For Ga2InN3 (I-4m2), the question is which strain along [001] under uniaxial stress brings the minimum direct gap to 2.445 eV within 0.006 eV. Calculations with PBE0@PBE in GPAW 26.7.0 were used to find out. Before these calculations, the structures were relaxed using a different method, PBEsol. In practice, runs were possible at the following settings and no others: -2, -1, 0, +1 and +2 %.

A first run was made at 0 %, and the result is 2.424 eV. The value is below the target, but with only one result the direction is unclear, so I tried −1 % next, which gives 2.456 eV. The search found no setting within the tolerance. The results for −1 % and 0 %, which are neighbours, lie on either side of the target of 2.445 eV. Of these, −1 % is closer, with 2.456 eV. By linear interpolation, the target would be reached at about −0.7 %.